Which of 11 crystals that contain zirconium has a formation energy of -0.382 eV/atom, within 0.030 eV/atom? Runs with PET-OMat-S in UPET test one candidate at a time. The candidates and their mean nearest-neighbour distance, as known from earlier calculations, are as follows.

```
candidate	mean nearest-neighbour distance (Å)
ZrFe2Sn2 (I4/mmm)	2.71
Zr3CN2 (P2_1/m)	2.30
CaZrSi2Pb2 (Imm2)	2.84
ZrCo6Si2Pb4 (P-6m2)	2.61
ZrTi3Si4Ge4 (C222)	2.61
ZrFe2Sn (Heusler)	2.70
DyZrHf2 (Pmm2)	3.20
Zr2HfZn (Heusler)	2.98
ZrRe2 (P6_3/mmc)	2.77
Zr2Ti3 (R-3m)	2.82
ZrTiC (R3m)	2.19
```

Guide for the search: in earlier results for crystals that contain zirconium, the formation energy is mostly higher where the mean nearest-neighbour distance is larger.

Run 1 is for Zr2HfZn. It gives 0.038 eV/atom.

Above the target. Next candidate: ZrRe2, with a smaller mean nearest-neighbour distance of 2.77 Å. Result: -0.383 eV/atom.

It matches -0.382 eV/atom within the tolerance. The search ends with this crystal.